At what biaxial strain in the (001) plane does the Fermi velocity of Co3Ag (Pmmm) reach 2.87 ×10⁵ m/s, within 0.02 ×10⁵ m/s? To be settled by PBE calculations in FLEUR MaX-R8.1. Geometries: taken from a prior relaxation with PBEsol. The available settings are -3, -1.5, 0, +1.5 and +3 %. No runs are possible between or beyond them.

First run at 0 %: 2.77 ×10⁵ m/s. Since the value is too low and one run cannot show the trend, a run at -1.5 % follows. It gives 2.69 ×10⁵ m/s. A straight line through the last two runs reaches the target at about +1.9 %. Nearest available setting is +1.5 %, which gives 2.87 ×10⁵ m/s. This is close enough to 2.87 ×10⁵ m/s, so the search ends here, after three runs.

All runs described above are listed below in the order in which they were made.

```
strain (%)  mean Fermi velocity (×10⁵ m/s)
0                                     2.77
-1.5                                  2.69
1.5                                   2.87
```